The question here is at which strain along [0001] under uniaxial stress the volume per atom of K10IN3 (P-6m2) comes to 35.584 Å³, to within 0.040 Å³. Calculations with CHGNet 0.3.0+D3(BJ) in the chgnet package are used to find it. Calculations can be run only at the settings 0, +1.2, +2.4 and +3.6 %.

The first run, at 0 %, gives 35.025 Å³. We know that stretching a crystal usually gives it more volume. With the current value too low, this points to +1.2 % as the next setting, and the run there gives 35.295 Å³. Fitting a straight line to the last two points, we expect the target at roughly +2.5 %. The closest available choice, +2.4 %, yields 35.598 Å³. This is within the tolerance, so the search ends here.